### Finding the pressure at which ZrTiO4 (P-4m2) reaches a target lattice parameter c

Calculations with LDA in CP2K are used to locate the pressure at which ZrTiO4 (P-4m2) has a lattice parameter c of 5.07 Å, within 0.01 Å. Calculations are available only at 0, 2.5, 5 and 10 GPa.

The first run, at 2.5 GPa, gives 5.04 Å.

So far the value is too low. It is known that pressure usually shortens the lattice parameters. The next run accordingly used 0 GPa and obtained 5.07 Å. With this result inside the tolerance, the search is complete.